This search goes through 12 crystals that contain tellurium one at a time, calculating the density with PET-MAD-S 1.6+D3(BJ) in UPET, until one reaches 6.205 g/cm³ within 0.100 g/cm³. Each candidate's mean atomic mass, already known, is given below.

| candidate | structure | mean atomic mass (u) |
|---|---|---|
| Mg3Te2Se | I-4m2 | 68 |
| Mg3TeSeS | P3m1 | 52 |
| Ga2In2TeSe3 | Pm | 92 |
| Cd2CuAg3Ge2Te8 | C2 | 111 |
| Bi2Sb2Te5Se | Cm | 138 |
| ZnCdTe2 | R3m | 108 |
| BiSb3Te4S2 | Cm | 115 |
| Ga2CuAgTe3Se | Pc | 97 |
| AlTe | C2/m | 77 |
| Cd4HgTe5 | Imm2 | 129 |
| Bi3SbTe3S3 | Cm | 123 |
| In4Te2SeS | Cm | 103 |

Going by earlier results for crystals that contain tellurium, candidates with a higher mean atomic mass should mostly have a higher density, so the choice is made on that basis.

First up is Cd2CuAg3Ge2Te8: its density comes out at 5.999 g/cm³. That is too low, so next is a crystal with a higher mean atomic mass: BiSb3Te4S2, at 115 u. It gives 6.281 g/cm³. That identifies the crystal sought, and no further candidates are needed.